The task is to find which of 13 films with (110) faces has an ionisation energy of 7.844 eV, within 0.100 eV. The ionisation energy is calculated for one candidate at a time with HSE06@PBE in GPAW 26.7.0. Structural relaxation was carried out separately, with PBEsol, before the present calculations.

The candidates and their band gap, as obtained in earlier calculations, are as follows.

```
candidate,crystal structure,film,band gap (eV)
BN(110),zinc blende,6.4 Å,3.741
Si(110),diamond,"9.6 Å, H-capped",1.681
Rb2Na3I5(110),–,"11 Å, Rb at the surface",4.010
MgSiAs2(110),I-42d,8.4 Å,1.534
Ba3Ca2S5(110),–,"11 Å, Ca at the surface",2.545
ZnSe(110),zinc blende,12.0 Å,2.743
ZnBeO2(110),I-42d,9.0 Å,4.580
Y2Si2O7(110),C2/m,16.1 Å,5.984
Cd2As2O7(110),C2/m,5.5 Å,3.829
KF(110),rock salt,3.8 Å,6.785
LiAgCl2(110),P4/mmm,13.3 Å,2.794
NaSi2N3(110),Cmc2_1,9.5 Å,4.292
TlBr(110),rock salt,18.6 Å,2.862
```

In earlier work on films with (110) faces, crystals with a larger band gap have mostly shown a higher ionisation energy. The next candidate is chosen with this in mind.

The search began with ZnSe(110). Its ionisation energy came out as 6.345 eV. As the value is too low, the search moved to a larger band gap, choosing ZnBeO2(110) (4.580 eV). The calculation gave 7.820 eV. This identifies the crystal in question, and no further candidates were examined.